Finding the biaxial strain in the (100) plane that gives TiO2 (I4_1/amd) a target strain normal to the plane

At what biaxial strain in the (100) plane does TiO2 (I4_1/amd) reach a strain normal to the plane of −1.448 %, to within 0.100 %? Calculations with PBE in VASP can settle this. The settings available are -1.6, -0.8, +0.8 and +1.6 %. No other values can be run.

I started at −1.6 %, which gives 1.413 %.

The value so far is too high. Since a crystal that is stretched in a plane usually gets thinner across it, the next setting to try is +0.8 %, and that gives −0.709 %.

The linear estimate through the last two runs is about +1.64 %. Running the nearest setting, +1.6 %, gives −1.403 %.

That meets the target within the tolerance, and the search ends here.